Which of these 11 crystals of space group P3m1 reaches a Young's modulus of 69.72 GPa, to within 2.00 GPa? To find out, we run rev-vdW-DF2 calculations in VASP 6.6.1, one crystal after another. Each candidate's volume per atom is known from previous calculations and is listed below.

| candidate | volume per atom (Å³) |
|---|---|
| HfSeS | 23.381 |
| PbIBr | 38.718 |
| SrIBr | 40.602 |
| WSeS | 19.189 |
| Ag2PbSbI | 29.995 |
| SnSeS | 24.633 |
| AlGaIn2Te4 | 33.560 |
| AlBCO | 9.836 |
| HfPtS4 | 20.852 |
| NbPtSe2S2 | 20.456 |
| AlSnPS | 24.390 |

The search draws on a trend seen in earlier results for crystals of space group P3m1: a larger volume per atom mostly comes with a lower Young's modulus. To begin, we calculate AlGaIn2Te4 and obtain 34.11 GPa. We need to go up, so we try SnSeS, whose volume per atom of 24.633 Å³ is smaller. The calculation gives 49.20 GPa. The last two results, joined by a straight line, point to a volume per atom near 12.494 Å³. Running AlBCO, whose volume per atom of 9.836 Å³ is the nearest among those left, gives 160.03 GPa. From the last two results, a linear estimate gives a volume per atom of about 21.893 Å³. HfPtS4, at 20.852 Å³, is the closest remaining candidate, and the calculation gives 63.20 GPa. Going by a straight line through the last two points, the target should sit at a volume per atom of about 20.110 Å³. The best match still available is NbPtSe2S2, with 20.456 Å³. Its result is 70.86 GPa. That matches 69.72 GPa within the tolerance, so this crystal is the one, found after five runs.